**Searching crystals that contain potassium for a crystal with a target band gap**

Goal: a band gap of 0.703 eV (tolerance 0.100 eV) among 10 crystals that contain potassium. Method: PBEsol in GPAW, one candidate per run. From earlier calculations I already have the formation energy for every candidate, as shown in the following table.

```
candidate,structure,formation energy (eV/atom)
K3TaNb2O9,Amm2,-2.65
KNa4LiSb2,R-3m,-0.41
K5Na3S4,P-43m,-1.04
KAl9Co2,P6/mmm,-0.30
KSnPBr2,P-6m2,-0.71
K2LuAuI6,Fm-3m,-1.20
K2BaS2,P-3m1,-1.46
K6ICl5,Cmmm,-1.92
CsKSn2Cl6,P4/mmm,-1.45
CsK2Na,P4/mmm,0.02
```

I guide the choice by a trend seen in earlier results for crystals that contain potassium: those with a higher formation energy mostly have a smaller band gap.

I started with KAl9Co2 and obtained 0.000 eV. Since the value falls short of the target, I took KSnPBr2, whose formation energy is lower at -0.71 eV/atom. The result was 0.000 eV. To bring the value up, I picked K2LuAuI6, with a lower formation energy (-1.20 eV/atom), and got 0.718 eV. That matches the target of 0.703 eV within the tolerance, so this is the crystal I was after.